At which biaxial strain in the (11-20) plane does the mean nearest-neighbour distance of Sc3GeC2 (P6_3/mmc) reach 2.339 Å, within 0.002 Å? Calculations with MACE-MPA-0 in MACE 0.3.16 are used to find out. Calculations are available only at -2.25, -1.5, -0.75 and 0 %.

At 0 %, the starting point, the result is 2.379 Å. So far the result is too high. It is known that stretching a crystal usually moves its atoms apart. The search therefore moves to -0.75 %, which gives 2.365 Å. By a linear estimate from the two most recent runs, the target lies at about -2.14 %. At -2.25 %, the nearest available setting, the result is 2.340 Å. This is within the tolerance, and the search ends.